## Finding the right pressure for a target volume per atom in Li2MoGeO6 (R-3)

My question here is simple: what pressure brings the volume per atom of Li2MoGeO6 (R-3) to 9.16 Å³, give or take 0.02 Å³? To find out, I ran PET-OMAD-S calculations in UPET 0.3.1. I could only run the calculations at 0, 2, 4, 6 and 8 GPa, so the answer has to come from those settings.

The first calculation, at 0 GPa, comes out at 9.50 Å³.
So far the value was too high. It is well established that pressure lowers the volume per atom, so the next setting to try was 2 GPa, and it gave 9.38 Å³.
By a straight line through the last two points, the target should lie around 5.7 GPa. At 6 GPa, the nearest setting, the result is 9.16 Å³.
That is close enough to the target of 9.16 Å³, so the search ends after three runs.

Laid out in one place, and in the order in which they were made, the runs look like this.

| pressure (GPa) | volume per atom (Å³) |
|---|---|
| 0 | 9.50 |
| 2 | 9.38 |
| 6 | 9.16 |